A target band gap among crystals of space group Pmm2 that contain sulfur

Target: a band gap of 1.710 eV, within 0.040 eV, among 11 crystals of space group Pmm2 that contain sulfur. Candidates are computed one by one using HSE06@PBE in GPAW. These calculations use structures relaxed with PBE. Known values of the mean atomic mass for the candidates:

```
candidate   mean atomic mass (u)
Zr3HfS8                    59.05
Zn2Cd2TeS3                 72.42
Zn4Te2SeS                  78.47
MgZn3S4                    43.59
Zn2Hg2SeS3                 88.39
Zn3HgSe2S2                 77.35
Zn3CdTeS3                  66.54
Zn2Cd2SeS3                 66.34
Cd8Te6SeS                 110.99
Mg3HgSe2S2                 61.95
MgPbSeS                    85.63
```

Earlier results show that, for crystals of space group Pmm2 that contain sulfur, the band gap is mostly smaller when the mean atomic mass is higher. This guides which candidate comes next.

For Zn2Cd2SeS3, the first candidate, the result is 1.955 eV. Too high. Next is Zn3HgSe2S2, with the higher mean atomic mass of 77.35 u, giving 1.501 eV. A straight line through the last two results puts the target at a mean atomic mass of about 72.28 u. Closest among those left is Zn2Cd2TeS3 (72.42 u), which gives 1.130 eV. Contrary to the rule of thumb, Zn2Cd2TeS3 moved the result away from the target. The mean atomic mass alone does not decide, and the search continues. Since the value is too low, we pick Zn3CdTeS3 with its lower mean atomic mass (66.54 u) and obtain 1.677 eV. The target, 1.710 eV, is met within tolerance, so the search ends with this crystal after four runs.